Finding the right bulk modulus among crystals of four elements

Here we search 10 crystals of four elements for a bulk modulus of 137.3 GPa. The tolerance is 5.0 GPa. We calculate one candidate after the other with SevenNet-0+D3(BJ) in SevenNet.

We already know the formation energy of each candidate from earlier calculations:

```
candidate           formation energy (eV/atom)
Li8Ge2SO7 (Pm)                         -1.9436
GaInSeS2 (Cmc2_1)                      -0.6834
CaLa2ZrO6 (P2_1/c)                     -3.4213
NaLiTa2O6 (Pmm2)                       -2.7049
Bi2Sb4Te7Se2 (Cm)                      -0.2194
SiGeSn2O8 (I-4)                        -1.9306
La3YZr4O14 (R-3m)                      -3.5450
HfSiN2O (Cc)                           -1.9324
ZnGaTlO4 (R3m)                         -1.3923
BiSbTe2Se (R3m)                        -0.2350
```

We can lean on earlier results for crystals of four elements. In those, crystals with a higher formation energy mostly had a lower bulk modulus. The choice follows this trend. We start with Li8Ge2SO7. The result is 71.9 GPa. The result is too low. We move to a lower formation energy and take CaLa2ZrO6 (-3.4213 eV/atom). It gives 127.4 GPa. Too low. The next candidate should have a lower formation energy. We choose La3YZr4O14, whose formation energy is -3.5450 eV/atom, and get 161.6 GPa. So far the results point to a window. The wanted crystal should have its formation energy between -3.5450 eV/atom and -3.4213 eV/atom. That follows from the data and from the rule we searched by. But no untried candidate sits in that window, so the search closes empty. Closest so far: CaLa2ZrO6, with 127.4 GPa.